Out of 14 crystals of space group Imm2, which one has a maximum zone-centre phonon frequency without LO shift of 348.00 cm⁻¹, within 10.00 cm⁻¹? We calculate maximum zone-centre phonon frequency without LO shift one candidate at a time with PET-OMat-S in UPET. Earlier calculations give us the mean nearest-neighbour distance for each candidate, listed here:

| candidate | mean nearest-neighbour distance (Å) |
|---|---|
| GaIn2P3 | 2.451 |
| AlGa2AsP2 | 2.397 |
| ZrHf2Ti2N5 | 2.190 |
| Al3P2N | 2.079 |
| NiPdRuSi6 | 2.386 |
| GeSn5C4 | 2.258 |
| In3As2P | 2.617 |
| AlGa2Sb3 | 2.691 |
| TiTaVGe3 | 2.548 |
| Cu2GeTeS2 | 2.347 |
| TiVMoN3 | 2.071 |
| AlGa2Sb2As | 2.563 |
| HfTiVN3 | 2.110 |
| CaSi6N8 | 1.770 |

In crystals of space group Imm2, the trend from earlier results is that the maximum zone-centre phonon frequency without LO shift is mostly lower where the mean nearest-neighbour distance is larger. We'll let that guide the choice.

1. The first candidate is Al3P2N, which gives 638.87 cm⁻¹.
2. Since the result is above the target, we pick GaIn2P3 with its larger mean nearest-neighbour distance of 2.451 Å. That gives 347.96 cm⁻¹.

This one meets the target of 348.00 cm⁻¹ within the tolerance, which makes it the crystal we were after.